**Identifying a crystal with a target density among crystals that contain lithium**

We sought, among 9 crystals that contain lithium, a crystal with a density of 6.93 g/cm³ to within 0.10 g/cm³. Candidates were calculated one after another with r2SCAN using VASP. For all candidates, the mean atomic mass is known in advance, as listed below.

```
candidate	structure	mean atomic mass (u)
LiPt	P2_13	101
LiNbSO	C2/m	37
LiAg3O2	Pn-3m	60
Li2CO3	P6_3/mmc	12
Li8SnPbO8	Amm2	28
Li2AlPd	F-43m	37
LiMnO2	Pmmn	23
Li8Al3GaRh4	P-43m	39
Li2MoGeO6	R-3	28
```

Earlier results establish a tendency within crystals that contain lithium: those with a higher mean atomic mass mostly have a higher density. The candidates were chosen with this in mind.

For Li2AlPd, the first candidate, the calculation yields 4.37 g/cm³. The value lies below the target. The next candidate, LiAg3O2, has a higher mean atomic mass of 60 u and gives 6.95 g/cm³. This crystal thus satisfies the target of 6.93 g/cm³ within the tolerance and is the one sought.